# Which biaxial strain in the (0001) plane gives CdCl2 (R-3m) the required volume per atom

We search for the biaxial strain in the (0001) plane that brings the volume per atom of CdCl2 (R-3m) to 24.87 Å³ within 0.04 Å³, using r2SCAN+D3(BJ) in VASP 6.6.1. We can run calculations only at -1.5, -0.75, 0, +0.75 and +1.5 %.

Starting at -1.5 %, the result is 24.31 Å³.

The current result is too low, and stretching a crystal usually gives it more volume. The search therefore tries 0 % next and obtains 24.68 Å³.

The straight line through the two latest runs hits the target at about +0.77 %. We take +0.75 %, the nearest setting, and obtain 24.86 Å³.

This lies within the tolerance around the target of 24.87 Å³, so the search stops after three runs.